This search asks at which share of P replaced by As Al3In2P5 (Imm2) reaches a lattice parameter b of 20.1524 Å, within 0.0030 Å. Tblite with GFN1-xTB supplies the values. Only the settings 0, 40, 60 and 80 % are available for a run, and the search stays within them.

The first run, at 40 %, gives 20.1353 Å. This is too low, and a single run does not show which way to go. A second run at 80 % gives 20.1808 Å.

A linear estimate from the last two runs puts the target near 55 %. We run the nearest available setting, 60 %, and obtain 20.1540 Å. The search ends after three runs, at 60 %, where the value of 20.1540 Å meets the target of 20.1524 Å.

The following table collects all the runs from this section in the order of calculation.

| share replaced (%) | b (Å) |
|---|---|
| 40 | 20.1353 |
| 80 | 20.1808 |
| 60 | 20.1540 |